The search is for one of 11 crystals of four elements with a minimum direct gap of 3.78 eV, give or take 0.10 eV. Each candidate is calculated in turn with vdW-DF-cx in SIESTA 5.4.2. The table below collects the formation energy of each candidate, taken from earlier calculations.

```
candidate   structure  formation energy (eV/atom)
NbAlBr2N2          Pm                       -1.17
Ti3SnN4Cl4       Cmm2                       -1.50
ZnGa4CdO8       F-43m                       -1.87
KAl2TlF8         Cmmm                       -3.40
BaAlSiH          P3m1                       -0.58
BaHf2PbO6        Amm2                       -3.30
Mg2ZnCdSe4         Cm                       -0.94
AlCdSbSe          R3m                       -0.38
MgAl2GeN4         I-4                       -1.21
GaAsP2Se6          R3                       -0.09
MgGa2GeN4         I-4                       -0.77
```

Among crystals of four elements, a higher formation energy has mostly gone together with a smaller minimum direct gap in earlier results. That helps decide which candidate to try. The search begins with Ti3SnN4Cl4, giving 1.15 eV. The value lies below the target. A crystal with a lower formation energy should help, so BaHf2PbO6 (-3.30 eV/atom) is next, giving 3.72 eV. With this result, the search is over: this is the crystal we wanted, found after two runs.